### Finding the share of Li replaced by Ni at which Li2TiCoO4 (C2/m) reaches a set maximum atomic spin moment

Sought is the share of Li replaced by Ni that brings the maximum atomic spin moment of Li2TiCoO4 (C2/m) to 2.481 μB, to within 0.009 μB, as calculated with PBE in VASP. Only the following settings are available: 0, 8.33, 12.5 and 25 %.

The first run, at 12.5 %, gives 2.458 μB.
One run cannot tell which way raises the value, so the next is at 25 %. It gives 2.339 μB.
Next comes 8.33 %, the available setting nearest to 10.1 %, where a straight line through the last two runs reaches the target. It gives 2.502 μB.
Conclusion: no setting meets the target. 8.33 % and 12.5 % are neighbours, and the target of 2.481 μB falls between their results without either coming within the tolerance. Closest is 8.33 % at 2.502 μB, and linear interpolation puts the target near 10.3 %.